## Tuning the in-plane stress of MgZn3Cd2O6 (C222) by biaxial strain in the (010) plane

At which biaxial strain in the (010) plane does the in-plane stress of MgZn3Cd2O6 (C222) come to 0.8 GPa, to within 0.1 GPa? This question is addressed through PBE calculations carried out in VASP. The runs are restricted to -1, -0.5, +0.5 and +1 %, and no other settings are available.

The initial run was made at +0.5 % and produced 0.4 GPa. It is established that more stretching needs more tensile stress. Given that the value so far is too low, the next setting to examine is +1 %, and its result is 0.8 GPa. This lies within the tolerance of the target, and the search is concluded after two runs.